Task: among 15 crystals that contain cadmium, identify one whose maximum atomic spin moment is 0.72 μB to within 0.10 μB. The maximum atomic spin moment is obtained with PBEsol calculations in Quantum ESPRESSO 7.5, one crystal at a time.

From earlier calculations, the volumes per atom of the candidates are as follows.

```
candidate  structure  volume per atom (Å³)
MnCdSe2          R3m                26.258
CdFeTeO         Pmmm                18.030
MnCdS2          P3m1                22.919
MnCdGeO4        Imma                11.924
MnCdSe2         C2/m                20.743
MnCdTe2        P-3m1                25.204
Cd3Cu4O7        Imm2                11.415
CaCd9Co2      P6/mmm                19.718
ZnCdNi4O8      F-43m                10.246
Sr2CdMoS6       I4/m                21.962
Cr2CdS4       spinel                18.716
MnCdSeS           Cm                24.526
CdCoAs        P4/nmm                16.103
CdCoTe2          R3m                27.995
Mn4ZnCdO8       F222                11.211
```

Earlier results for crystals that contain cadmium show that those with a larger volume per atom mostly have a larger maximum atomic spin moment. This guides the choice. We begin with CaCd9Co2, which gives 1.34 μB. Too high. We therefore take CdCoAs, whose volume per atom is smaller (16.103 Å³), and obtain 0.74 μB. That is close enough to the target, so this crystal is the answer.